### Screening crystals that contain hafnium for a chosen band gap

Using LAK in VASP, we calculate the band gap of 11 crystals that contain hafnium one at a time until we find one that reaches 4.04 eV within 0.20 eV. Before starting, we list the mean nearest-neighbour distance of each candidate, which is known from earlier calculations.

```
candidate   structure  mean nearest-neighbour distance (Å)
HfSi2GeO8        Immm                                1.829
HfTiPb2O6         R3m                                2.074
Ba2HfTiO6        Amm2                                2.150
HfTi6C7          R-3m                                2.199
KLaHfTiO6       F-43m                                2.152
HfTa2N3         P-6m2                                2.263
ZrHfPb2O6      P4/mmm                                2.249
HfV2C3          P-3m1                                2.151
Hf2Ta2NbC5       Imm2                                2.261
ZrHf3O8          C2/m                                2.094
Zr2HfTiSi4       Pmm2                                2.681
```

Within crystals that contain hafnium, earlier results show that a smaller band gap is mostly found together with a larger mean nearest-neighbour distance, and we let this guide the choice. Beginning with ZrHf3O8, we find a band gap of 4.28 eV. This is too high, so a crystal with a larger mean nearest-neighbour distance is chosen next: HfV2C3, with a mean nearest-neighbour distance of 2.151 Å. It gives 0.00 eV. Since the value is too low, the search turns to a smaller mean nearest-neighbour distance, choosing Ba2HfTiO6 (2.150 Å). It gives 3.13 eV. So the search comes to an end without finding the crystal. If the guiding rule holds, its mean nearest-neighbour distance ought to lie between 2.094 Å and 2.150 Å, and the results gathered so far agree with that, but no candidate we have not yet tried has a mean nearest-neighbour distance in this range. The closest value we obtained was 4.28 eV, for ZrHf3O8.